The question addressed was which of 10 films with (100) faces attains an electron affinity of 3.180 eV, within 0.100 eV. The electron affinity was calculated successively for single candidates, using PBE0@PBE with GPAW 26.7.0. All structures had been relaxed previously, using LDA. From earlier calculations, the following values of band gap are available for the candidates.

| candidate | crystal structure | film | band gap (eV) |
|---|---|---|---|
| ZrHfO4(100) | Pmmn | 3.5 Å | 6.2 |
| HfO2(100) | P4_2/nmc | 7.0 Å | 6.2 |
| Li2Bi2Se3S(100) | Imm2 | 11.2 Å | 2.0 |
| ZnHgF4(100) | Cmmm | 14.0 Å | 4.3 |
| Ga2InAs3(100) | Imm2 | 6.1 Å | 1.5 |
| ZnO(100) | P4_2/mnm | 5.6 Å | 4.0 |
| SiGeO4(100) | Pmn2_1 | 5.5 Å | 5.7 |
| CO2(100) | P4_12_12 | 6.0 Å | 7.7 |
| Al2InAs3(100) | I-4m2 | 4.1 Å | 3.0 |
| AlGaO3(100) | C2/m | 11.5 Å | 5.9 |

Since, for films with (100) faces, a larger band gap has mostly been accompanied by a smaller electron affinity in earlier results, candidates are chosen with this in view.

The calculations began with HfO2(100), whose electron affinity came out as 1.002 eV.

The value falls short of the target. Accordingly, Li2Bi2Se3S(100), whose band gap is smaller at 2.0 eV, was calculated next and yielded 3.521 eV.

A linear estimate from the last two results indicated a band gap of about 2.6 eV. The nearest remaining candidate, Al2InAs3(100) (3.0 eV), yielded 3.122 eV.

This crystal meets the tolerance and is recorded as the result of the search, which required three runs.